# Search over biaxial strain in the (111) plane for a target strain normal to the plane in Ba2YNbO6 (Fm-3m)

The question for this part of the work was at what biaxial strain in the (111) plane the strain normal to the plane of Ba2YNbO6 (Fm-3m) comes to 0.86 %, within 0.20 %. We answered it with PBEsol calculations in VASP. Our runs are restricted to -2, -1, +1 and +2 %, which means any answer must come from among these points.

The first run, at +1 %, gave −0.85 %.

Since a crystal that is stretched in a plane usually gets thinner across it, and the value found so far was too low, the search shifted to −1 %, where the result was 0.92 %.

The target of 0.86 % is therefore met at −1 %, where the value is 0.92 %, and two runs were needed to get there.